Which of 10 crystals of space group Cmmm has a Fermi velocity of 4.0 ×10⁵ m/s, within 0.2 ×10⁵ m/s? To find out, we calculate the Fermi velocity with PBE in FLEUR MaX-R8.1, one candidate at a time. For the geometry, an earlier relaxation with PBEsol was used.

The table below gives the mean atomic mass, which is known for all candidates:

```json
[
  {"candidate": "Fe2CoPt", "mean atomic mass (u)": 91.4},
  {"candidate": "TaMo3", "mean atomic mass (u)": 117.2},
  {"candidate": "TaNb", "mean atomic mass (u)": 136.9},
  {"candidate": "WMo", "mean atomic mass (u)": 139.9},
  {"candidate": "NbW3", "mean atomic mass (u)": 161.1},
  {"candidate": "Fe2CoNi", "mean atomic mass (u)": 57.3},
  {"candidate": "Ni3Pd", "mean atomic mass (u)": 70.6},
  {"candidate": "Fe2CoPd", "mean atomic mass (u)": 69.3},
  {"candidate": "AgMo3", "mean atomic mass (u)": 98.9},
  {"candidate": "V2GeO", "mean atomic mass (u)": 47.6}
]
```

For crystals of space group Cmmm, earlier results show that mean atomic mass and Fermi velocity tend to rise together: a higher mean atomic mass mostly means a higher Fermi velocity. We use this to pick the next candidate.

1. NbW3 goes first, and its Fermi velocity comes out at 7.5 ×10⁵ m/s.
2. That is too high, so the next pick has a lower mean atomic mass: AgMo3, at 98.9 u. It gives 5.9 ×10⁵ m/s.
3. The result is above the target, so we turn to a crystal with a lower mean atomic mass, namely Ni3Pd (70.6 u), which gives 2.5 ×10⁵ m/s.
4. Drawing a straight line through the last two points suggests a mean atomic mass of roughly 83.1 u. The nearest remaining candidate is Fe2CoPt (91.4 u), which gives 3.1 ×10⁵ m/s.

After four runs, the search comes up empty. Going by the results so far and the rule that guided the search, the crystal we want should have a mean atomic mass between 91.4 u and 98.9 u, yet none of the remaining candidates falls in that window. The closest result was that of Fe2CoPt, at 3.1 ×10⁵ m/s.